Let's find which of 10 crystals that contain copper reaches a maximum zone-centre phonon frequency without LO shift of 311 cm⁻¹, within 7 cm⁻¹. The maximum zone-centre phonon frequency without LO shift of each candidate comes from PET-OMat-S in UPET 0.3.1, one at a time.

From earlier calculations, we already know the mean nearest-neighbour distance of each candidate:

| candidate | mean nearest-neighbour distance (Å) |
|---|---|
| Ga6CuRu (P-6m2) | 2.55 |
| AlCu2Se2 (I4/mmm) | 2.63 |
| MgCdCu2O4 (P3m1) | 2.01 |
| CoCuAgPt (Pmmm) | 2.64 |
| MgCdCu4Sn2S8 (P-42m) | 2.36 |
| Al2Cu2Pt (R3m) | 2.58 |
| In5Cu3 (Pm) | 2.69 |
| ZrTiCu2 (Pmma) | 2.62 |
| AlNi4CuSe8 (F-43m) | 2.42 |
| LaCu4Pd (R3m) | 2.65 |

So for crystals that contain copper, the earlier results suggest a rule: when the mean nearest-neighbour distance is larger, the maximum zone-centre phonon frequency without LO shift is mostly lower. We use that to pick candidates.

For the first run we take MgCdCu4Sn2S8 and get 353 cm⁻¹. The result is above the target, so we pick a crystal with a larger mean nearest-neighbour distance, namely AlNi4CuSe8 at 2.42 Å, and get 316 cm⁻¹. So this crystal is the match, and the search ends after two runs.